Finding the biaxial strain in the (0001) plane that gives Ru (hcp) a chosen strain normal to the plane

The task is to find the biaxial strain in the (0001) plane at which the strain normal to the plane of Ru (hcp) reaches -0.9 %, within 0.1 %. We answer this with r2SCAN calculations in VASP 6.6.1. The available settings are -1.6, -0.8, +0.8 and +1.6 %. Calculations at any other setting cannot be requested.

The search begins with a run at -1.6 %, which gives 0.9 %. So far the result is too high, and a crystal that is stretched in a plane usually gets thinner across it. The search therefore moves to +0.8 %, on the side that corrects this, and obtains -0.5 %.

The linear estimate from the last two runs is about +1.49 %, so the next run is at +1.6 %, the nearest available setting. It gives -0.9 %. This meets the target within the tolerance, and the search is complete after three runs.